The aim is a volume per atom of 13.55 Å³ for BaSrZrTiO6 (F-43m), within 0.02 Å³, and the setting to vary is the strain along [001] under uniaxial stress. Each run is an r2SCAN calculation in VASP. My calculations are limited to the following settings: 0, +1.5, +3 and +4.5 %.

At 0 % I obtain 13.43 Å³. So far the result is too low, and I know that stretching a crystal usually gives it more volume. That points me to +3 %. It gives 13.66 Å³. If the value changed linearly, the target would be reached at about +1.6 %. The closest available setting is +1.5 %. It gives 13.54 Å³. This is close enough to the target of 13.55 Å³, and the search ends after three runs.